## Screening crystals of space group P6_3/mmc for a set longitudinal speed of sound

Among 9 crystals of space group P6_3/mmc, we search for one with a longitudinal speed of sound of 7.4 km/s, within 0.1 km/s, calculating each candidate in turn with MACE-MPA-0 in MACE 0.3.16. We already know the mean atomic mass for all candidates. Here are the values.

```
candidate,mean atomic mass (u)
Si,28.1
YGaO3,41.3
GaInO3,46.5
ScN,29.5
AlN,20.5
Ti2In,70.2
LaLuO3,72.4
LuAl3,64.0
Hf3AlC2,97.7
```

Earlier results for crystals of space group P6_3/mmc show that those with a higher mean atomic mass mostly have a lower longitudinal speed of sound. This trend guides the choice of candidates.

For Ti2In, the first candidate, the calculation returns 5.5 km/s. To raise the value, we try GaInO3, with a mean atomic mass of 46.5 u, which is lower. It returns 6.3 km/s. Too low. We turn to ScN, whose mean atomic mass is lower at 29.5 u, and obtain 8.6 km/s. A linear estimate places the target at a mean atomic mass of about 38.4 u. The candidate nearest to that is YGaO3, at 41.3 u, and it gives 6.8 km/s. For a crystal that meets the target of 7.4 km/s, the results and the search rule call for a mean atomic mass from 29.5 u to 41.3 u. That is where the search stops, because no untried candidate falls in the range. The closest value so far, 6.8 km/s, belongs to YGaO3.